For Ga6SbAs3P2 (Cm), we look for the share of Ga replaced by Al that brings the band gap to 1.38 eV, within 0.05 eV. The runs are done with HSE06@PBE in GPAW. The geometries are those obtained by relaxing each crystal with r2SCAN. Runs can only be done at 0, 33.3, 50, 83.3 and 100 %. Nothing in between is available.

Starting at 33.3 %, the calculation returns 1.14 eV. The first value lies below the target. Which way to move is not yet known, so a second run follows at 0 %, with 0.86 eV.

A straight line through the two latest runs crosses the target at about 62 %. The run at 50 %, nearest to this, gives 1.39 eV. That is close enough to the target of 1.38 eV, so the search stops here after three runs.

All runs from this section appear below in the order of calculation.

| share replaced (%) | band gap (eV) |
|---|---|
| 33.3 | 1.14 |
| 0 | 0.86 |
| 50 | 1.39 |